# Si3Ge3N8 (R3): electronic permittivity as a function of biaxial strain in the (0001) plane

The aim was to find the biaxial strain in the (0001) plane at which the electronic permittivity of Si3Ge3N8 (R3) reached 5.12, within 0.01. This was determined by calculations with PBEsol in VASP. The calculations were restricted to -1.5, -0.75, 0, +0.75 and +1.5 %, and no other settings were available.

A first calculation was carried out at 0 % and gave 5.18.

This was higher than the target. A single result did not show in which direction to move, so the calculation was repeated at −1.5 %, which gave 5.12. This met the target of 5.12 within the tolerance, and no further runs were made.